# Screening of crystals of space group P4/nmm for a target bulk modulus

Among 13 crystals of space group P4/nmm, a crystal with a bulk modulus of 36 GPa within 4 GPa is sought. The bulk modulus is calculated for one candidate at a time, with PBEsol in VASP 6.6.1.

The table below lists the volume per atom of each candidate, taken from earlier calculations.

| candidate | volume per atom (Å³) |
|---|---|
| CsMnSb | 31.9 |
| AgBiTeO | 20.5 |
| SrClF | 19.3 |
| NbAsO5 | 13.0 |
| CaZnAsF | 17.0 |
| NaCdSi | 22.5 |
| ScTiSi | 17.6 |
| SrBrF | 21.3 |
| Co2Sb | 13.8 |
| SrIF | 26.1 |
| Cu2Sb | 15.8 |
| LaCuSb2 | 24.0 |
| BaAgSF | 20.1 |

The choice is guided by earlier results for crystals of space group P4/nmm, in which a larger volume per atom mostly came with a lower bulk modulus. Calculation of the first candidate, SrBrF, yields 46 GPa. A larger volume per atom is sought because the last value is too high. The candidate NaCdSi (22.5 Å³) is taken and gives 37 GPa. This crystal is therefore the one sought, and the search ends after two runs.